### Crystals of three elements: selection by effective electron mass

Objective: an effective electron mass of 0.16 mₑ ± 0.03 mₑ among 15 crystals of three elements. Method: WC in SIESTA 5.4.2, one candidate per run. Earlier calculations give the following values of band gap for the candidates.

```json
[
  {"candidate": "B2SbAs", "structure": "Cm", "band gap (eV)": 0.7},
  {"candidate": "LaCuO2", "structure": "P6_3/mmc", "band gap (eV)": 2.5},
  {"candidate": "SrZrO3", "structure": "cubic perovskite", "band gap (eV)": 3.2},
  {"candidate": "ScAlO3", "structure": "R-3", "band gap (eV)": 4.5},
  {"candidate": "CaSiO3", "structure": "cubic perovskite", "band gap (eV)": 3.7},
  {"candidate": "Mg2Cd3Te5", "structure": "R3m", "band gap (eV)": 1.1},
  {"candidate": "Mg8Se3S5", "structure": "P3m1", "band gap (eV)": 2.6},
  {"candidate": "ZnCO3", "structure": "R-3c", "band gap (eV)": 3.8},
  {"candidate": "Li4AsH", "structure": "I4_1/a", "band gap (eV)": 0.9},
  {"candidate": "KNbO3", "structure": "R3m", "band gap (eV)": 1.8},
  {"candidate": "TaFeSb", "structure": "half-Heusler", "band gap (eV)": 0.8},
  {"candidate": "HfTiO4", "structure": "P2_1/c", "band gap (eV)": 2.1},
  {"candidate": "Zn8Se3S5", "structure": "P3m1", "band gap (eV)": 1.6},
  {"candidate": "ZrSiC2", "structure": "P6_3mc", "band gap (eV)": 0.8},
  {"candidate": "Zn3CdO4", "structure": "Amm2", "band gap (eV)": 0.4}
]
```

Earlier results for crystals of three elements show that those with a larger band gap mostly have a larger effective electron mass. This guides the choice of candidates. The first candidate is ZnCO3. Its effective electron mass comes out as 0.70 mₑ. Too high. Moving to a smaller band gap, Mg8Se3S5 (2.6 eV) is calculated and yields 0.23 mₑ. The last two results, joined by a straight line, point to a band gap of roughly 2.4 eV. Next: LaCuO2 (2.5 eV), result 0.80 mₑ. LaCuO2 deviates from the expected trend: its value moved away from the target. Band gap alone does not determine the outcome. Continuing. Since the result is above target, Mg2Cd3Te5 is chosen for its smaller band gap of 1.1 eV. It gives 0.10 mₑ. Since the result is below target, Zn8Se3S5 is chosen for its larger band gap of 1.6 eV. It gives 0.14 mₑ. That matches the target of 0.16 mₑ, so this crystal is the one sought. The search is complete after five runs.